We want to find the shear strain between [0001] and [1-100] at which SiC (R3m) has a band gap of 1.51 eV, allowing a tolerance of 0.01 eV. The calculations use LDA in Quantum ESPRESSO 7.5. We were able to run the calculations at 0, +1.2, +2.4 and +3.6 %, and at no other settings.

Starting at 0 %, we obtain 1.68 eV. With the first run at the extreme setting and its value too high, there is no room to move outward. The search proceeds with +2.4 % and obtains 1.50 eV. This is within the tolerance of the target, so the search ends here.